## Share of S replaced by Te required for a target maximum zone-centre vibration frequency of Cd6SeS5 (Cm)

Calculations with PET-OMat-S in UPET determine the share of S replaced by Te at which the maximum zone-centre vibration frequency of Cd6SeS5 (Cm) comes to 202 cm⁻¹, within 10 cm⁻¹. The choice of setting is restricted to 0, 20, 60, 80 and 100 %.

A first run at 100 % yields 162 cm⁻¹. The first run sat at one end of the settings and fell short of the target. Only one side is left to search, so 60 % comes next, with 252 cm⁻¹. The last two runs, joined by a straight line, reach the target at about 82 %. The run at 80 %, the nearest setting, yields 234 cm⁻¹. The search ends without a match. Settings 80 % and 100 % are neighbours whose results bracket 202 cm⁻¹, yet both fall outside the tolerance. Closest is 80 %, at 234 cm⁻¹, and a straight line between the two results meets the target near 89 %.